**Reaching a target band gap in Si5GeN8 (Pm) by varying the share of Si replaced by Sn**

We want the share of Si replaced by Sn at which Si5GeN8 (Pm) has a band gap of 4.502 eV. A deviation of up to 0.200 eV is acceptable. The calculations use r2SCAN in the unnamed plane-wave code. Before these calculations, all structures had been relaxed with PBEsol. Only the settings 0, 20, 60, 80 and 100 % are open to us.

The starting point is 60 %. There the value is 1.765 eV. Too low so far. We cannot yet tell which way to move. The second run, at 80 %, yields 1.257 eV. We moved in the wrong direction. The next setting, 20 %, lies on the other side. The result is 3.256 eV. The last step went the right way but not far enough. So the next run is at 0 %, further on. It gives 4.633 eV. The target was 4.502 eV. This result lies within the tolerance, so we stop after four runs.